The search covers 11 crystals of two elements. Target: a Debye temperature of 194.8 K, within 20.0 K. Each candidate is calculated in turn, with rVV10 in the unnamed code.

Known values of the volume per atom, from earlier calculations, are as follows:

\begin{tabular}{lr}
\hline
candidate & volume per atom (Å³) \\
\hline
ZrN (rock salt) & 12.392 \\
GeSe (R3m) & 24.662 \\
ZrSe2 (Pca2\_1) & 24.030 \\
TeSe5 (C2) & 28.202 \\
GeSe (rock salt) & 23.604 \\
GeS (rock salt) & 20.888 \\
Te5Se (C2) & 34.047 \\
ZrTe2 (Pa-3) & 31.256 \\
BP (zinc blende) & 11.893 \\
ThC (rock salt) & 19.605 \\
YCu (CsCl type) & 21.161 \\
\hline
\end{tabular}

For crystals of two elements, volume per atom and Debye temperature tend to move in opposite directions. Earlier results show a larger volume per atom mostly paired with a lower Debye temperature. This steers the choice.

First up: ZrN, with a calculated Debye temperature of 646.6 K. The value lies above the target. A candidate with a larger volume per atom is needed. ZrSe2, at 24.030 Å³, gives 267.0 K. Linear estimate for the volume per atom: about 26.244 Å³. Nearest remaining candidate: GeSe (R3m), at 24.662 Å³. Result: 237.1 K. The result exceeds the target. So the search moves to a larger volume per atom, picking TeSe5 (28.202 Å³). The result is 181.8 K. The result matches 194.8 K. This crystal is the answer.